# Tuning the density of Na6CdBr8 (Fm-3m) by share of Na replaced by Li

The aim was to find the share of Na replaced by Li at which Na6CdBr8 (Fm-3m) attained a density of 3.551 g/cm³ within 0.020 g/cm³. Calculations were performed with PBEsol in SIESTA. Only the settings 0, 33.3, 50, 83.3 and 100 % were available for the calculations.

The search began at 83.3 %, which gave 3.918 g/cm³. The first value was too high. To find the direction of change, a run at 50 % was added, yielding 3.747 g/cm³.

A straight line through the last two runs reached the target at about 12 %. The nearest available setting, 0 %, gave 3.553 g/cm³. This value fell within the tolerance, so the search was concluded after three runs.